## The pressure required for a target lattice parameter c in AuBiCl4 (Cmmm)

We sought the pressure at which the lattice parameter c of AuBiCl4 (Cmmm) reaches 4.012 Å within 0.005 Å, using revPBE+D3(BJ) calculations in CP2K 2026.2. Calculations are available only at the following settings: 0, 1.5, 3 and 6 GPa.

The search started at 6 GPa with a result of 3.948 Å. It is known that pressure usually shortens the lattice parameters. As the value so far was too low, the search moved to 1.5 GPa, where the result was 4.026 Å. Drawing a straight line through the two most recent runs gives an estimate of about 2.3 GPa. The nearest setting available is 3 GPa, which yields 4.001 Å. Neither 1.5 GPa nor 3 GPa, although adjacent and bracketing the target of 4.012 Å, yields a result within the tolerance. The closest is obtained with 3 GPa, at 4.001 Å. A linear estimate between the two results gives about 2.3 GPa for the point at which the target would be met.

The calculations described above are listed in the following table in the order in which they were performed.

```
pressure (GPa)  c (Å)
6               3.948
1.5             4.026
3               4.001
```